### The minimum direct gap of crystals that contain arsenic and the search for a target value

In this section I try to find which of 14 crystals that contain arsenic has a minimum direct gap of 0.97 eV to within 0.05 eV, calculating the minimum direct gap of one candidate after another with revPBE in PySCF. The geometries were not relaxed as part of these calculations, but had been relaxed beforehand with PBEsol.

The mean atomic mass of every candidate is already known and is listed in the table below.

```
candidate     structure  mean atomic mass (u)
Al5InAs6             Cm                  58.3
B3SbAs2            P3m1                  50.7
Bi3AsS3             R3m                 114.0
Al3As2P            P3m1                  43.6
Tl3AsS3             R3m                 112.0
Al2SbAs            P3m1                  62.7
B3BiAs2            P3m1                  65.2
Al2GaAs3           P3m1                  58.1
AlAs        zinc blende                  51.0
Al3Ga3AsP5         P3m1                  43.3
Al3AsP2            Imm2                  36.3
Al4SbAs2P            Pm                  51.3
GaAlAs2             R3m                  61.6
CdAs2            I4_122                  87.4
```

Among crystals that contain arsenic, previous results suggest that when the mean atomic mass is higher, the minimum direct gap is mostly smaller, so this relation was used to select candidates.

The search begins with Al2SbAs, for which the calculation gives 0.36 eV.

Since the result is too low, I chose a crystal with a lower mean atomic mass next, namely Al3Ga3AsP5 (43.3 u), and it gives 1.47 eV.

According to a straight line through the last two results, a mean atomic mass of about 52.0 u should meet the target. The closest of the remaining crystals is Al4SbAs2P, with 51.3 u, which gives 1.00 eV.

This is close enough to the target of 0.97 eV, so this crystal is the one that was sought, found after three runs.